**Finding the biaxial strain in the (0001) plane that gives Hf4AlN3 (P6_3/mmc) a chosen in-plane stress**

For Hf4AlN3 (P6_3/mmc), we look for the biaxial strain in the (0001) plane that gives an in-plane stress of 2.40 GPa, to within 0.30 GPa. Each run is a PET-OMAD-S calculation in UPET. The choice is restricted to -1, -0.5, +0.5 and +1 %, since these are the only settings at which a run can be made.

At +1 %, the starting point, the result is 3.20 GPa. So far the value is too high. Physics gives a clear hint here: more stretching needs more tensile stress. Following that hint, we move to +0.5 % and obtain 1.62 GPa. The search ends without a match. Of the two neighbouring settings +0.5 % and +1 %, whose results enclose 2.40 GPa, +0.5 % comes closest with 1.62 GPa, though still outside the tolerance. If we draw a straight line between the two results, it meets the target at about +0.75 %.